At which pressure does CdO (rock salt) have a maximum zone-centre phonon frequency without LO shift of 314.3 cm⁻¹, within 3.0 cm⁻¹? This is determined with PBEsol calculations in GPAW 26.7.0. The available settings are limited to 0, 3, 6 and 12 GPa. No other values can be run.

A first calculation at 0 GPa yields 255.6 cm⁻¹.

The opening run at the end of the available range fell short of the target. With one side excluded, 6 GPa is tried next. It gives 286.8 cm⁻¹.

A linear estimate from the last two runs puts the target at about 11.3 GPa. The run at 12 GPa, the closest setting, gives 313.5 cm⁻¹.

The result lies within the tolerance, and no further runs are needed.